The volume per atom of LaLuO3 (P3m1) should come to 14.896 Å³, within 0.020 Å³. Runs with PET-OMat-S in UPET search for the biaxial strain in the (0001) plane that gives it. The only available settings are -2, -1, 0, +1 and +2 %.

At 0 %, the first run gives 14.702 Å³.

The value so far is too low. Since stretching a crystal usually gives it more volume, the next run uses +2 %, which gives 14.951 Å³.

The target lies between the results at 0 % and +2 %, so the next run is at +1 %, between them: 14.830 Å³.

The search ends without a match. Of +1 % and +2 %, whose results enclose the target 14.896 Å³, +2 % is closer with 14.951 Å³, but still outside tolerance. A linear estimate places the target at about +1.5 %.